**Searching films with (11-20) faces that contain arsenic for a target surface energy**

The question is which of 15 films with (11-20) faces that contain arsenic has a surface energy of 0.35 J/m², within 0.01 J/m². We calculate the surface energy for one candidate at a time, with PBE in GPAW 26.7.0. The following table gives, for each candidate, the mean nearest-neighbour distance as found in earlier calculations.

```
candidate          crystal structure    film  mean nearest-neighbour distance (Å)
In2AsP(11-20)                   P3m1   4.3 Å                               2.5397
Al2AsP(11-20)                   P3m1  15.7 Å                               2.3930
AlGaSbAs(11-20)                 P3m1   8.4 Å                               2.5142
CrCuAsBr(11-20)                  R3m   3.7 Å                               2.4284
CoNiSi2As2(11-20)                R3m   6.1 Å                               2.3478
GaInAs2(11-20)                   R3m   4.2 Å                               2.4948
Al2Ga3As5(11-20)                 R3m   6.1 Å                               2.4771
Ga3AlAs4(11-20)                 P3m1   8.1 Å                               2.4615
Ga2InSbAs2(11-20)               P3m1   6.4 Å                               2.5543
AlIn2As2P(11-20)                P3m1   4.2 Å                               2.4794
AlGa2AsP2(11-20)                P3m1   9.8 Å                               2.3920
NiSnAs2(11-20)                   R3m   6.0 Å                               2.3614
AlInAsP(11-20)                   R3m  10.3 Å                               2.4590
GaInBiAs(11-20)                  R3m   8.9 Å                               2.6043
Ga2InAs3(11-20)                 P3m1   8.3 Å                               2.5105
```

For films with (11-20) faces that contain arsenic, earlier results indicate that the surface energy is mostly lower when the mean nearest-neighbour distance is larger. The next candidate is chosen with this in mind.

1. Run 1: Ga3AlAs4(11-20), which gives 0.51 J/m².
2. We are above the target and go to a larger mean nearest-neighbour distance: the calculation for In2AsP(11-20), with a mean nearest-neighbour distance of 2.5397 Å, yields 0.38 J/m².
3. A straight line through the last two results puts the target at a mean nearest-neighbour distance of about 2.5577 Å. Of the remaining candidates, Ga2InSbAs2(11-20) (2.5543 Å) comes nearest. It gives 0.48 J/m².
4. Ga2InSbAs2(11-20) does not follow the rule of thumb: its result lies further from the target. This shows that the mean nearest-neighbour distance is not all that matters. The search continues. We are above the target and go to a larger mean nearest-neighbour distance: the calculation for GaInBiAs(11-20), with a mean nearest-neighbour distance of 2.6043 Å, yields 0.35 J/m².

This value matches the target of 0.35 J/m², so the crystal is the one sought, and we stop here.